### On the pressure required for a given lattice parameter c of TiNbGe4 (F222)

The question considered here is which pressure gives TiNbGe4 (F222) a lattice parameter c of 8.596 Å, to within 0.010 Å. It is answered with SCAN calculations carried out in VASP 6.6.1. The set of settings at which calculations were possible is limited to 0, 5, 10 and 20 GPa.

The starting point is 0 GPa, for which the calculation returns 8.837 Å.

The value obtained so far is too high. Since pressure usually shortens the lattice parameters, the next run uses 5 GPa, which gives 8.769 Å.

A linear estimate from the last two runs places the target near 17.7 GPa. The closest setting that can be used is 20 GPa, and there the value is 8.594 Å.

Since this agrees with the target of 8.596 Å to within the tolerance, the search concludes after three runs.

The runs described above are collected in the following table, in the order in which they were carried out.

```
pressure (GPa),c (Å)
0,8.837
5,8.769
20,8.594
```